Among 10 crystals that contain boron, we look for one with a net spin moment per atom of 0.98 μB ± 0.03 μB. Candidates are calculated one by one with PBEsol in VASP. From earlier calculations, the candidates have the following mean nearest-neighbour distances:

| candidate | structure | mean nearest-neighbour distance (Å) |
|---|---|---|
| Fe3CoB2 | Fmm2 | 2.11 |
| SrYTiB2O7 | R3 | 1.60 |
| LaNdB4C4 | P4/m | 1.78 |
| Fe2NiB | Pnma | 2.04 |
| Co2B | Fddd | 2.09 |
| Fe2CoNiB2 | Pma2 | 2.11 |
| CrFeB2 | Pmc2_1 | 1.95 |
| Fe2CoNi3B6 | Amm2 | 1.95 |
| NdIr3B2 | P6/mmm | 2.30 |
| Fe3CoB4 | C222 | 1.95 |

Earlier calculations on crystals that contain boron show mean nearest-neighbour distances and net spin moments per atom rising mostly together: a larger mean nearest-neighbour distance tends to come with a larger net spin moment per atom. The search relies on this. SrYTiB2O7 is calculated first and gives 0.08 μB. This is too low, so the next candidate has a larger mean nearest-neighbour distance: Fe3CoB2, at 2.11 Å. It gives 0.99 μB. This is the crystal the search was looking for. It took two runs.